The goal was to find, among 11 crystals of three elements, a crystal with a band gap of 3.582 eV, give or take 0.100 eV. Candidates were calculated one by one with HSE03 in VASP 6.6.1. The atomic positions and cells came from an earlier relaxation with PBEsol.

Each candidate's mean atomic mass was already available and is listed below.

```
candidate  structure  mean atomic mass (u)
K2SnCl6        Fm-3m                    46
CaMg2Bi2       P-3m1                   101
Al3SbAs2       I-4m2                    59
GeSnTe2           Pm                   112
CeGeO4        I4_1/a                    46
Cd2TeSe          R3m                   108
ScAuSe2         P3m1                   100
Zr2As2S     P6_3/mmc                    73
AlInO3           R3c                    38
Ag6ICl5         Cmmm                    79
LaLuO3         P-6m2                    72
```

The choice of candidates drew on a pattern seen earlier in crystals of three elements: where the mean atomic mass was higher, the band gap was mostly smaller.

The search began with Ag6ICl5, which gave 1.791 eV. Too low, and the search moved to a lower mean atomic mass, choosing K2SnCl6 (46 u), which gave 3.515 eV. With that result, the search had found its crystal after two runs.